The target is a density of 5.9 g/cm³, within 0.2 g/cm³, among 9 crystals with the rock-salt structure. Each candidate is calculated in turn with BLYP+D4, using the unnamed plane-wave code. For every candidate the mean atomic mass is already available:

| candidate | mean atomic mass (u) |
|---|---|
| LuN | 94.5 |
| LiCl | 21.2 |
| NaCl | 29.2 |
| CdO | 64.2 |
| FeO | 35.9 |
| NiO | 37.3 |
| PbSe | 143.1 |
| TiC | 29.9 |
| CaO | 28.0 |

For crystals with the rock-salt structure, earlier results show that the density is mostly higher where the mean atomic mass is higher. This rule guides which candidate comes next.

The search opens with NiO, whose density comes out as 6.6 g/cm³.

Since the result exceeds the target, CaO follows, its mean atomic mass being lower at 28.0 u. The result is 3.3 g/cm³.

Linear estimate: a mean atomic mass near 35.3 u. The closest remaining candidate is FeO, at 35.9 u, with a result of 6.0 g/cm³.

This is the crystal the search was looking for, found after three runs.